Screening films that contain arsenic by ionisation energy

The target is an ionisation energy of 5.047 eV, with a tolerance of 0.030 eV. There are 9 films that contain arsenic to choose from. Each ionisation energy comes from a PBE calculation in Quantum ESPRESSO 7.5. Previously calculated values of the band gap are shown below. Each row is one candidate.

```
candidate           crystal structure                    film  band gap (eV)
InBBiAs(11-20)                    R3m                   8.3 Å           0.40
AlGa2AsPN(010)                      –  7 Å, As at the surface           1.74
Al2GaAs2P(010)                   Imm2                  12.0 Å           1.14
Ga2In2AsPN2(11-20)                  –   7 Å, P at the surface           0.19
In2SbAs(11-20)                   P3m1                   6.8 Å           0.78
Al2Ga3As3P2(11-20)                R3m                   6.0 Å           0.41
GaInAsP(11-20)                    R3m                  12.4 Å           0.94
AlInAsP(11-20)                    R3m                   4.1 Å           1.95
In3AsP2(11-20)                   P3m1                   8.5 Å           1.06
```

The choice of candidate relies on earlier results for films that contain arsenic. In those results, the ionisation energy is mostly higher where the band gap is larger. For AlInAsP(11-20), the first candidate, the ionisation energy is 5.560 eV. This lies above the target. Next is In3AsP2(11-20), whose band gap is smaller, at 1.06 eV. Its result is 5.107 eV. From a straight line through the last two results, the band gap should be about 0.94 eV. GaInAsP(11-20), with 0.94 eV, is the nearest one left. It gives 5.062 eV. This crystal reaches 5.047 eV within the tolerance. The search stops here.